## Finding the uniaxial strain along z that gives Cu2ZnSnS4 (I-4) a chosen energy above the undeformed crystal

We want the uniaxial strain along z that brings the energy above the undeformed crystal of Cu2ZnSnS4 (I-4) to 3.4 meV/atom, to within 0.3 meV/atom. Calculations with LDA in the unnamed plane-wave code are used to find it. Calculations are available only at the following settings: -3, -2.25, -1.5 and −0.75 %.

At −0.75 %, the first calculation gives 0.4 meV/atom. The current value is too low. Since the energy rises as the crystal is deformed further, the next setting has to lie on the side that corrects this, which is −2.25 %. It gives 3.5 meV/atom. With that, the target is reached within the tolerance and the workflow stops.